Finding the pressure that gives BaSi2 (P6/mmm) a chosen change in volume per atom

This section determines the pressure that brings the change in volume per atom of BaSi2 (P6/mmm) to −1.9 % within 0.1 %. The calculations use PBEsol in the unnamed code. The setting must come from the list 0.5, 1, 1.5 and 2 GPa, as these are the only values at which a run is possible.

At 1.5 GPa, the starting point, the calculation yields −2.3 %. Too low a value and only one run leave the direction open. A second calculation at 0.5 GPa returns −0.8 %. A straight line through the two latest runs meets the target near 1.23 GPa. The closest setting on offer is 1 GPa. It returns −1.6 %. The target −1.9 % falls between the results for 1 GPa and 1.5 GPa, which neighbour each other among the settings. Since neither result lies within the tolerance, the search ends with 1 GPa as the closest setting, at −1.6 %. A straight line between the two results reaches the target near 1.21 GPa.

The following table lists every run described above, in the order in which it was made.

| pressure (GPa) | change in volume (%) |
|---|---|
| 1.5 | −2.3 |
| 0.5 | −0.8 |
| 1 | −1.6 |